## Finding the biaxial strain in the (0001) plane at which AlBN2 (P3m1) reaches a target volume per atom

The aim was to find the biaxial strain in the (0001) plane that brings the volume per atom of AlBN2 (P3m1) to 8.600 Å³, within a tolerance of 0.040 Å³, on the basis of PBEsol calculations carried out in the unnamed code. Runs can be carried out only at -3, -1.5, 0, +1.5 and +3 %, with no intermediate settings.

A first calculation at 0 % gives a value of 8.154 Å³. With the current value too low, the choice of the next setting follows from the fact that stretching a crystal usually gives it more volume. Accordingly, +1.5 % is calculated next and yields 8.365 Å³. The linear estimate based on the last two runs is about +3.2 %, and the closest setting that can be used, +3 %, gives 8.578 Å³. The result lies close enough to 8.600 Å³ to fall within the tolerance, and no further runs are needed.